Calculations with rVV10 in the unnamed plane-wave code show at which strain along [0001] under uniaxial stress the density of Co3IrSi4 (R3) comes to 8.42 g/cm³, within 0.01 g/cm³. We can compute results at -1, 0, +1 and +2 %, and at no other setting.

We start at 0 %. The result is 8.48 g/cm³.

A value that is too high calls for a change of setting. Since stretching a crystal usually lowers its density, the change went toward +2 %. This gave 8.42 g/cm³.

This meets the target of 8.42 g/cm³ within the tolerance. The search ends after two runs.